Crystals that contain lead with a given mean nearest-neighbour distance

This entry searches 16 crystals that contain lead for a mean nearest-neighbour distance of 3.1997 Å within 0.0500 Å. Each candidate is calculated in turn with r2SCAN in VASP. Each candidate with its known mean atomic mass:

| candidate | structure | mean atomic mass (u) |
|---|---|---|
| Si2Sn2Pb | R3m | 100 |
| In2Pb2O5 | Ima2 | 80 |
| Cs4SnPb3Br12 | Im-3m | 112 |
| Si2Ge4SnPb | I-4 | 84 |
| RuPb2 | P4/mmm | 172 |
| Ti2SnPbO6 | P4mm | 52 |
| Rb2PbSeSO6 | R-3m | 53 |
| ZnPb3S4 | Pm-3m | 102 |
| SrMnPb2 | I4/mmm | 139 |
| SnPb3Te4 | C2/m | 156 |
| Mo3Ge2PbC2 | Cmm2 | 83 |
| ScPbBiTe4 | I-4m2 | 139 |
| CdPbTeSe | P3m1 | 132 |
| Zn2PbN2 | P2/m | 73 |
| Zr2TiPb3O9 | Pm | 66 |
| NbFePb2O6 | P4/mmm | 66 |

In earlier results for crystals that contain lead, those whose mean atomic mass is higher mostly have a larger mean nearest-neighbour distance. The selection follows this rule, restricted to crystals that contain lead.

1. The first candidate is Si2Sn2Pb, with a mean nearest-neighbour distance of 2.6343 Å.
2. Below target, so a higher mean atomic mass is needed. SrMnPb2, at 139 u, gives 3.1052 Å.
3. The result falls short of the target. Next is SnPb3Te4, whose mean atomic mass is higher at 156 u, and it gives 3.2228 Å.

The search stops here, since this crystal meets the target. Total: three runs.